Among 11 crystals of three elements, we looked for a crystal with a mean nearest-neighbour distance of 2.09 Å, within 0.02 Å. Each candidate was calculated separately with CHGNet 0.3.0 in the chgnet package. For all candidates, the mean atomic mass was available in advance, as listed in the following table.

| candidate | mean atomic mass (u) |
|---|---|
| MgGa2O4 (spinel) | 33 |
| Sr2ZrO4 (I4/mmm) | 47 |
| HfSn3O8 (Pmm2) | 55 |
| Sc3Al2N5 (I4/mmm) | 26 |
| MgZn3O4 (Cm) | 36 |
| ScCoSi (Pnma) | 44 |
| LaLuO3 (P3m1) | 72 |
| SrIn2As2 (P6_3/mmc) | 93 |
| YTaO4 (P2_1) | 56 |
| Sn2TeS3 (C2) | 77 |
| ZnGeP2 (I-42d) | 50 |

Previous results for crystals of three elements pointed to a larger mean nearest-neighbour distance in those with a higher mean atomic mass, and this served as the guide for the search.

1. We started with ZnGeP2, which gave 2.37 Å.
2. With the result too high, we chose Sc3Al2N5, whose mean atomic mass of 26 u was lower. Its calculation gave 2.09 Å.

Sc3Al2N5 met the target of 2.09 Å with 2.09 Å, after two runs.